The aim is to find, among 11 crystals that contain yttrium, one with a formation energy of -0.5338 eV/atom, to within 0.1000 eV/atom. Candidates are calculated one after another with MACE-MPA-0, using MACE.

Here are the mean nearest-neighbour distances of all candidates, taken from earlier calculations.

```
candidate,mean nearest-neighbour distance (Å)
La5YTa2O14 (C2/m),2.17
Y2Sc3N5 (R-3m),2.32
YTaW2Mo2 (Imm2),2.83
NaYC2O6 (C2),1.51
YTlAu2 (Heusler),3.08
YCd4SbS3O (Pmmm),2.53
YSc2InN4 (P4mm),2.25
LaYO3 (R-3c),2.27
LuYSc2O6 (Imm2),2.12
YAlInN3 (P2_1),2.01
YSc2BiO6 (P-6m2),2.13
```

For crystals that contain yttrium, earlier results suggest that mean nearest-neighbour distance and formation energy rise together: a larger mean nearest-neighbour distance usually means a higher formation energy. This is how the candidates are chosen.

For La5YTa2O14, the first candidate, the result is -3.5360 eV/atom. The result is too low. We move to a crystal with a larger mean nearest-neighbour distance, YTlAu2 (3.08 Å), which gives -0.5689 eV/atom. So this crystal meets the target -0.5338 eV/atom, and no further candidates need to be checked.